This section describes a search for the pressure at which the calculated lattice parameter a of ReMoO5 (Cc) equals 12.9370 Å within 0.0100 Å. All runs used SevenNet-0 as implemented in SevenNet 0.13.0. Runs are available at 0, 2, 4 and 8 GPa and at no other settings.

We began at 2 GPa, which yields 13.0079 Å.

The value obtained so far is too high. Since pressure usually shortens the lattice parameters, the next run was made at 4 GPa, which gives 12.9367 Å.

This lies within the tolerance, and the search ends here.